The task here is to find the biaxial strain in the (0001) plane that brings the mean nearest-neighbour distance of AlBN2 (P3m1) to 1.633 Å, with a tolerance of 0.001 Å. The answer comes from calculations with LDA using ABINIT. Calculations are available only at the following settings: -0.75, 0, +0.75 and +1.5 %.

The first run, at 0 %, gives 1.628 Å. The value so far is too low. Since stretching a crystal usually moves its atoms apart, the next setting should lie on the side this indicates, so we try +0.75 %. It gives 1.633 Å. The search therefore ends after two runs, since the result is within the tolerance.